Searching crystals of space group P4/mmm for a target density of states near the Fermi level

We search 12 crystals of space group P4/mmm for a density of states near the Fermi level of 0.61 states/eV per atom, with a tolerance of 0.06 states/eV per atom, calculating one candidate at a time with PBE in SIESTA. The crystal structures had been relaxed with PBEsol before these calculations were carried out. The following table gives the known mean atomic mass for each candidate.

```
candidate  mean atomic mass (u)
Co4NiRu5                     80
ZnCoPb2O4                    75
HfZnBi                      151
La2VZnO6                     49
RbLaGe2O6                    47
AlRuBi2O6                    64
MnGa                         62
Al2Ni3                       46
TiNb3                        82
La2NiSiO6                    46
HfTaNb2N4                    75
NiAgSi4                      46
```

Previous work on crystals of space group P4/mmm shows that a higher mean atomic mass mostly comes with a higher density of states near the Fermi level, which gives us a sensible order in which to try the candidates.

The first candidate is TiNb3, whose density of states near the Fermi level comes out at 1.67 states/eV per atom. The value lies above the target, and the next choice is therefore Al2Ni3, with a lower mean atomic mass of 46 u. Its result is 0.65 states/eV per atom. This crystal meets the requirement, so no further candidates need to be checked.